Take CdCN2 (R-3m). Which biaxial strain in the (0001) plane gives it an in-plane stress of −1.22 GPa, to within 0.10 GPa? We'll find out by running PET-MAD-S 1.6 in UPET. We can't pick any setting we like. We can run at -1, -0.5, +0.5 and +1 %, and only there.

Start with −0.5 %. It comes out at −0.64 GPa. So far the value is too high. We know that more stretching needs more tensile stress. So the next setting is −1 %. It gives −1.29 GPa. That is inside the tolerance. We end the search after two runs. Interpolating between runs, exactly −1.22 GPa would come at roughly −0.946 %.